The aim is to find the biaxial strain in the (001) plane at which TiMo3N4 (P2/m) has a density of 7.858 g/cm³ (tolerance 0.030 g/cm³). Calculations were run with r2SCAN in VASP 6.6.1. The available settings are limited to 0, +1.5, +3 and +4.5 %.

At 0 %, the starting point, the result is 8.207 g/cm³.
The current value is too high, and stretching a crystal usually lowers its density. The search therefore continued with +3 %, which produced 7.855 g/cm³.
The result falls within the tolerance, which completes the search.